At which biaxial strain in the (001) plane does the strain normal to the plane of ZrZn4Sb2As2 (P4/mmm) come to 1.85 %, within 0.20 %? This is determined with PBEsol in the unnamed plane-wave code. Runs exist for -3, -1.5, +1.5 and +3 % and for no other setting.

A first run at +3 % gives −1.66 %. −1.5 % is chosen next because the value is too low and a crystal that is stretched in a plane usually gets thinner across it. It gives 0.87 %. From a straight line through the last two results, the target lies at about −3.2 %. We run at −3 %, the nearest setting available, and obtain 1.93 %. This is within tolerance of the target, and the search ends.

For reference, the complete sequence of runs is tabulated below.

```
strain (%)  normal strain (%)
3                       −1.66
−1.5                     0.87
−3                       1.93
```